Search for the biaxial strain in the (0001) plane that yields a specified density in InAlSb2 (R3m)

For InAlSb2 (R3m), the biaxial strain in the (0001) plane is sought at which a density of 4.955 g/cm³ is obtained, with a tolerance of 0.008 g/cm³. All runs were carried out with SCAN in VASP 6.6.1. The settings accessible to the calculations are restricted to -0.75, 0, +0.75 and +1.5 %.

A first run at +1.5 % gives 4.901 g/cm³.

It is known that stretching a crystal usually lowers its density. With the value so far too low, 0 % was therefore calculated next, giving 5.014 g/cm³.

A linear estimate from the last two runs places the target at about +0.78 %. The calculation is therefore performed at +0.75 %, the closest available setting, and yields 4.958 g/cm³.

This is within the tolerance of the target, 4.955 g/cm³, and the search was ended after three runs.